The question here is which of 9 crystals that contain indium has a band gap of 0.95 eV to within 0.05 eV. We calculate the band gap candidate by candidate with r2SCAN, using VASP. All structures were taken from an earlier relaxation with PBEsol. The table below gives the mean atomic mass of each candidate, which is known beforehand.

| candidate | structure | mean atomic mass (u) |
|---|---|---|
| LuYGa2In4 | Pmm2 | 108 |
| In3Cu | C2/m | 102 |
| GaIn4P5 | Imm2 | 68 |
| AlIn2As3 | C222_1 | 80 |
| In2CdSe4 | spinel | 94 |
| AlGa8InSb10 | Pm | 96 |
| Sc6AlInN8 | P-42m | 33 |
| In2TlP3 | P3m1 | 88 |
| LiIn2Ru | Heusler | 84 |

Earlier results for crystals that contain indium show that those with a higher mean atomic mass mostly have a smaller band gap, and we use this to guide the choice among them.

First in line is LuYGa2In4. Its band gap is 0.00 eV. The value lies below the target, so we move to LiIn2Ru, whose lower mean atomic mass of 84 u should help. It gives 0.00 eV. To bring the result up, we pick a crystal with a lower mean atomic mass, namely GaIn4P5 (68 u), and obtain 1.23 eV. Drawing a straight line through the last two points, we expect the target at a mean atomic mass of roughly 72 u. AlIn2As3, at 80 u, is the nearest of those remaining and gives 0.93 eV. That result lies within the tolerance, which makes this crystal the one sought. The search took four runs in total.